# Crystals of space group R32: selection by minimum direct gap

Target: minimum direct gap of 2.6 eV, tolerance 0.1 eV, among 9 crystals of space group R32. Minimum direct gap is computed per candidate, using r2SCAN in VASP 6.6.1. Structures were relaxed beforehand with PBE. Available beforehand: mean atomic mass for every candidate.

| candidate | mean atomic mass (u) |
|---|---|
| CaZrAl2O6 | 28.1 |
| YAl2GaO6 | 30.9 |
| SnO2 | 50.2 |
| Mn6TeSe5 | 71.0 |
| YAlO3 | 32.8 |
| BaHfAl2O6 | 46.6 |
| LaScAl2O6 | 33.4 |
| SrAl2SnO6 | 35.6 |
| SrZrFe2O6 | 38.7 |

Among crystals of space group R32, earlier results link a higher mean atomic mass to a smaller minimum direct gap in most cases. The search uses this to pick the next candidate.

The first crystal calculated is CaZrAl2O6, with a minimum direct gap of 4.2 eV. Result too high. Next candidate BaHfAl2O6, mean atomic mass 46.6 u, higher than before. Result 3.7 eV. This is too high, so a crystal with a higher mean atomic mass comes next: SnO2, whose mean atomic mass is 50.2 u. It gives 2.6 eV. This crystal is the one the search was looking for.